# Picking a crystal from crystals that contain tellurium by its minimum direct gap

Among 12 crystals that contain tellurium, we look for one with a minimum direct gap of 1.81 eV, to within 0.10 eV. Calculations use HSE06@PBE in GPAW 26.7.0, one candidate per run. The geometries were taken from an earlier relaxation with PBEsol.

Below, each candidate appears with its mean atomic mass, which is already known.

```
candidate            mean atomic mass (u)
GeSn3Te4 (R3m)                      117.4
Pb4TeSe2S (Cm)                      143.3
Ca3Te2Se (P-6m2)                     75.7
Ge2Pb4TeSe4S (Amm2)                 120.8
Si3TeO8 (C2)                         28.3
CaTe (P6_3/mmc)                      83.8
MgTe (wurtzite)                      76.0
Zn4Te3O (Cm)                         82.5
Al2Te3 (R3)                          87.4
MgZnTe2 (R3m)                        86.2
GaTlTeSe (Fmmm)                     120.2
In2Te3 (P6_1)                       122.5
```

Among crystals that contain tellurium, a higher mean atomic mass has mostly gone with a smaller minimum direct gap in earlier results, and this guides which candidate we try. For GeSn3Te4, the first crystal calculated, the minimum direct gap is 0.19 eV. That's too low, so next is a crystal with a lower mean atomic mass: Zn4Te3O, at 82.5 u. It gives 1.80 eV. After two runs, Zn4Te3O turns out to meet the target, with a value of 1.80 eV.